### Search among nitrogen-doped crystals that contain oxygen for a specified maximum gap near the Fermi level

Among 11 nitrogen-doped crystals that contain oxygen, a crystal with a maximum gap near the Fermi level of 2.40 eV (tolerance 0.10 eV) is sought. Candidates are calculated one after the other with PBE using VASP 6.6.1. Earlier calculations have given the change in volume per atom for every candidate. These values are collected below.

```
candidate   crystal structure                     defect  change in volume (%)
SiSn3O8                   R-3  N-doped, cell of 24 atoms                  0.63
MgZn5O6                  P3m1  N-doped, cell of 48 atoms                  0.41
Mg3ZnO4                P2_1/m  N-doped, cell of 32 atoms                  0.44
ZrSiO4               I4_1/amd  N-doped, cell of 36 atoms                  0.64
Mg3Zn2CdO6               P3m1  N-doped, cell of 36 atoms                 −0.33
W3MoO12                  Amm2  N-doped, cell of 32 atoms                  0.33
MgZn2CdO4                P3m1  N-doped, cell of 32 atoms                 −0.11
AlGaIn2O6               P-6m2  N-doped, cell of 30 atoms                  0.61
ZrHf3O8                  Pmm2  N-doped, cell of 24 atoms                  0.73
Mg2C2S3O3                  C2  N-doped, cell of 30 atoms                  1.20
YScTa2O8                   P2  N-doped, cell of 24 atoms                  1.05
```

In earlier results for nitrogen-doped crystals that contain oxygen, the change in volume per atom and the maximum gap near the Fermi level mostly rise together: a larger change in volume per atom is accompanied by a larger maximum gap near the Fermi level. The choice of candidates follows this trend.

1. The first candidate is N-doped ZrHf3O8, and its maximum gap near the Fermi level comes out as 2.94 eV.
2. The value exceeds the target. Next, N-doped Mg3ZnO4 is chosen for its smaller change in volume per atom (0.44 %), and 2.37 eV is obtained.

This crystal is accordingly taken as the one that was looked for, and no further crystals are examined.